Finding the biaxial strain in the (100) plane that gives TiCoMo (Ima2) a chosen volume per atom

At what biaxial strain in the (100) plane does the volume per atom of TiCoMo (Ima2) reach 14.35 Å³, to within 0.03 Å³? We answer this with calculations using PET-OMat-S in UPET 0.3.1. We can carry out runs at -1.2, 0, +1.2 and +2.4 % and at no other settings.

We begin at 0 % and obtain 14.17 Å³. So far the value is too low. Physics gives a clear hint here: stretching a crystal usually gives it more volume. Following that hint, we move to +2.4 % and obtain 14.55 Å³. By a straight-line estimate from the two latest runs, we need about +1.1 %. The closest setting is +1.2 %, which gives 14.36 Å³. That is close enough to the target of 14.35 Å³, so we stop.